The question here is at which share of Mo replaced by Ta the heat capacity at 300 K of Mo (bcc) reaches 23.45 J/(K·mol of atoms), within 0.02 J/(K·mol of atoms). We answer it with calculations using PET-OMAD-S in UPET 0.3.1. Calculations are available only at the following settings: 0, 25, 50, 75 and 100 %.

The search begins with a run at 50 %. The result is 23.96 J/(K·mol of atoms). The result is above the target. A single run does not tell us the direction, so a second one follows at 25 %, giving 23.50 J/(K·mol of atoms). Right direction, not far enough. The next run is at 0 %, which gives 23.44 J/(K·mol of atoms). With this result the target of 23.45 J/(K·mol of atoms) is met, and the search ends.